At which share of Mg replaced by Zn does the volume per atom of MgO (Pm-3n) come to 14.531 Å³, within 0.030 Å³? Calculations with rigid-ion Morse in LAMMPS answer this. Runs are possible at 0, 16.7, 66.7, 83.3 and 100 % and at no other setting.

We start at 100 %, which gives 14.328 Å³.
The starting setting sat at the edge of what is available, and the value it produced is too low. That leaves only settings on one side. Running 66.7 % next gives 14.545 Å³.
This meets the tolerance, and no further runs are needed.